# Candidate search for a specified maximum zone-centre phonon frequency without LO shift among crystals that contain manganese

This search looked for a crystal among 12 crystals that contain manganese whose maximum zone-centre phonon frequency without LO shift was 225 cm⁻¹ to within 10 cm⁻¹. Each candidate was calculated separately with MACE-MPA-0 in MACE 0.3.16. The table below gives the known mean atomic mass of each candidate.

<table>
<tr><th>candidate</th><th>structure</th><th>mean atomic mass (u)</th></tr>
<tr><td>Mn2ReSnC</td><td>P4/mmm</td><td>85.36</td></tr>
<tr><td>Mn2AlGa2</td><td>Cmmm</td><td>55.26</td></tr>
<tr><td>Mn5Co3Pt2</td><td>P4/mmm</td><td>84.16</td></tr>
<tr><td>MnFeCo3Ni3</td><td>R-3m</td><td>57.96</td></tr>
<tr><td>Mn2AlSb</td><td>P2_1</td><td>64.65</td></tr>
<tr><td>Mg3MnZn2O6</td><td>P3m1</td><td>29.55</td></tr>
<tr><td>Mn2Au3Rh3</td><td>P-4m2</td><td>126.19</td></tr>
<tr><td>MnAgPtSn</td><td>F-43m</td><td>119.15</td></tr>
<tr><td>MnRuP2</td><td>Pmc2_1</td><td>54.49</td></tr>
<tr><td>MnFeNiPd</td><td>Pmmm</td><td>68.97</td></tr>
<tr><td>Mn3Ga2Co3</td><td>R-3m</td><td>60.13</td></tr>
<tr><td>MnFe4Pd5</td><td>P2/m</td><td>81.04</td></tr>
</table>

Candidates were picked using a trend seen in earlier results for crystals that contain manganese, where those with a higher mean atomic mass mostly showed a lower maximum zone-centre phonon frequency without LO shift.

The first calculation, for MnFeNiPd, gave 248 cm⁻¹. Being too high, the value called for a crystal with a higher mean atomic mass. MnFe4Pd5, at 81.04 u, was chosen and gave 224 cm⁻¹. With a result within the tolerance around the target of 225 cm⁻¹, this crystal was taken as the match after two runs.